Our candidates are 14 crystals that contain copper. The goal is a mean nearest-neighbour distance of 2.626 Å, within 0.030 Å. Each calculation uses SCAN in VASP 6.6.1 and covers one crystal. The table below gives the known mean atomic mass of each candidate.

```json
[
  {"candidate": "CaCuO2", "structure": "P4/mmm", "mean atomic mass (u)": 33.9},
  {"candidate": "Cu2O", "structure": "Pn-3m", "mean atomic mass (u)": 47.7},
  {"candidate": "KCu4S3", "structure": "P4/mmm", "mean atomic mass (u)": 48.7},
  {"candidate": "NbCu", "structure": "NiAs type", "mean atomic mass (u)": 78.2},
  {"candidate": "InCuAg2", "structure": "P3m1", "mean atomic mass (u)": 98.5},
  {"candidate": "CuAg2", "structure": "I4/mmm", "mean atomic mass (u)": 93.1},
  {"candidate": "Co2NiCu", "structure": "I4/mmm", "mean atomic mass (u)": 60.0},
  {"candidate": "CuRh2", "structure": "I4/mmm", "mean atomic mass (u)": 89.8},
  {"candidate": "Cu3Au", "structure": "Cu3Au type", "mean atomic mass (u)": 96.9},
  {"candidate": "NaCdCuTe2", "structure": "P-4m2", "mean atomic mass (u)": 90.8},
  {"candidate": "NiCuIr", "structure": "P3m1", "mean atomic mass (u)": 104.8},
  {"candidate": "NiCu2Ag", "structure": "P-3m1", "mean atomic mass (u)": 73.4},
  {"candidate": "NiCuRu", "structure": "Imm2", "mean atomic mass (u)": 74.4},
  {"candidate": "Ba2CuO3", "structure": "Immm", "mean atomic mass (u)": 64.4}
]
```

Among crystals that contain copper, a higher mean atomic mass mostly goes with a larger mean nearest-neighbour distance, according to earlier results. That helps us pick the next candidate. The first candidate is NaCdCuTe2. Its mean nearest-neighbour distance comes out as 2.828 Å. That is too high. So next we pick a crystal with a lower mean atomic mass: NiCuRu, at 74.4 u. It gives 2.495 Å. The linear estimate from the last two results is a mean atomic mass of about 80.9 u. NbCu, at 78.2 u, is the nearest one left. Its result is 2.453 Å. NbCu moved us away from the target. The mean atomic mass alone does not decide the result. The search continues. We are below the target. So we look for a higher mean atomic mass. CuRh2, at 89.8 u, gives 2.616 Å. That is close enough to 2.626 Å. This crystal is the one we wanted.